Which biaxial strain in the (0001) plane gives NaSbO3 (R-3) the desired band gap

Target: a band gap of 2.261 eV for NaSbO3 (R-3), within 0.030 eV. Setting: biaxial strain in the (0001) plane. Method: PBE in FLEUR MaX-R8.1. Calculations are available only at -1.2, 0, +1.2 and +2.4 %.

Run one uses 0 % and gives 2.688 eV. Too high so far. With one run, the way is unclear. We test +2.4 %, which gives 2.244 eV. The tolerance is met, and the search ends here.